### Finding a target elastic constant C11 among crystals of space group P6_3mc that contain selenium

This section looks for an elastic constant C11 of 71.1 GPa, within 2.0 GPa, among 9 crystals of space group P6_3mc that contain selenium. We compute the elastic constant C11 of each candidate separately, with PET-OMat-S+D3(BJ) in UPET. Earlier calculations provide the mean nearest-neighbour distance for each candidate, as listed in the table.

| candidate | mean nearest-neighbour distance (Å) |
|---|---|
| GaInSe2 | 2.576 |
| MoTeSe | 2.595 |
| Ga2TeSe | 2.515 |
| GaSe | 2.465 |
| GeSeS | 2.480 |
| In2SeS | 2.599 |
| AlSe | 2.456 |
| InSe | 2.663 |
| Al2SeS | 2.384 |

For crystals of space group P6_3mc that contain selenium, a larger mean nearest-neighbour distance mostly goes with a lower elastic constant C11. The search uses this trend to pick candidates. We start with InSe. The calculated elastic constant C11 is 61.6 GPa. This lies below the target. We therefore try In2SeS, whose mean nearest-neighbour distance is smaller, at 2.599 Å. Its result is 71.5 GPa. This meets the target of 71.1 GPa, so the search ends here.